The question is which of 13 crystals of space group P3m1 has a Fermi velocity within 0.2 ×10⁵ m/s of 6.1 ×10⁵ m/s. Calculations with r2SCAN in GPAW 26.7.0 are made for one candidate after another. Each crystal structure had first been relaxed using rev-vdW-DF2.

The candidates and their known mean atomic masses are listed below.

```
candidate,mean atomic mass (u)
GeSnPbC,102.6
SiGe2C,46.3
GePbC2,76.0
GaBAsN,42.4
VGeSnC,63.6
CrTeSe,86.2
NbBiCl,112.4
SnGeSiC,57.9
TaGeSnC,96.1
TiSeS,53.0
TlAuAsCl,127.9
PtTeSe,133.9
B2TeC,40.3
```

Earlier results for crystals of space group P3m1 show that those with a higher mean atomic mass mostly have a lower Fermi velocity. This guides the choice of candidates.

1. The search starts with TlAuAsCl, which gives 3.2 ×10⁵ m/s.
2. Since the result is too low, CrTeSe is chosen next for its lower mean atomic mass of 86.2 u. It yields 5.5 ×10⁵ m/s.
3. A straight line through the last two results puts the target at a mean atomic mass of about 75.3 u. Of the crystals left, GePbC2 comes nearest (76.0 u) and gives 5.4 ×10⁵ m/s.
4. With GePbC2, the search moved away from the target despite the rule of thumb. The mean atomic mass is only part of the picture. A result that is too low calls for a lower mean atomic mass. The candidate VGeSnC has 63.6 u. It yields 6.1 ×10⁵ m/s.

This value is within the tolerance. The search thus ends after four runs with this crystal.